In this section I try to find which of 11 crystals that contain potassium has a mean nearest-neighbour distance of 2.686 Å to within 0.040 Å, calculating the mean nearest-neighbour distance of one candidate after another with PBE in VASP 6.6.1.

The mean atomic mass of every candidate is already known and is listed in the table below.

```
candidate,structure,mean atomic mass (u)
K2PtSi2,P-3m1,66
KLiMoN2,P-4m2,34
K3ErI6,Fm-3m,105
K2HfCl6,Fm-3m,52
KHgSb,P6_3/mmc,120
KSbO3,R-3,42
KFe2As2,I4/mmm,60
KOs2S6,Fd-3m,68
KSb2,C2/m,94
K4I2O,I4/mmm,61
KTlO2,R-3m,69
```

The choice of candidates was guided by earlier results for crystals that contain potassium, which show that those with a higher mean atomic mass mostly have a larger mean nearest-neighbour distance as well.

I started with K4I2O, and its mean nearest-neighbour distance comes out as 2.924 Å.

This is too high, so the next candidate should have a lower mean atomic mass: KSbO3, with a mean atomic mass of 42 u, which gives 2.146 Å.

A straight line through the last two results puts the target at a mean atomic mass of about 55 u. Of the remaining candidates, K2HfCl6 comes closest with 52 u, and it gives 2.714 Å.

As this falls within the allowed deviation from 2.686 Å, this crystal is the one that was sought, and the search stopped here.